We want to know at what biaxial strain in the (001) plane the density of ZnGeN2 (Pna2_1) comes to 5.97 g/cm³, give or take 0.02 g/cm³. To find out, we run PBE in VASP 6.6.1. You can pick from -2.4, -1.2, 0, +1.2 and +2.4 %, and no other settings are possible for the runs.

Starting at 0 %, we obtain 5.87 g/cm³. A value that is too low has to be corrected, and because stretching a crystal usually lowers its density, the correction means going to -1.2 %. That run gives 5.98 g/cm³. That falls within the tolerance, so the search is finished. For the record, interpolation between runs gives about -1.09 % for exactly 5.97 g/cm³.